## Step by step: setting the volume per atom of GaP (zinc blende) with the strain along [111] under uniaxial stress

At which strain along [111] under uniaxial stress does the volume per atom of GaP (zinc blende) reach 21.08 Å³? We allow a tolerance of 0.02 Å³ and find the answer with PET-OMat-S calculations in UPET 0.3.1. It helps to know from the start that runs are possible only at -0.75, 0, +0.75 and +1.5 % and at no setting in between.

We begin at 0 %. This first run gives 20.87 Å³. Let us use what we know from physics. The current value is too low, and stretching a crystal usually gives it more volume. That points us toward +1.5 %, and the calculation gives 21.08 Å³. We have reached 21.08 Å³ within the tolerance, and the search ends here.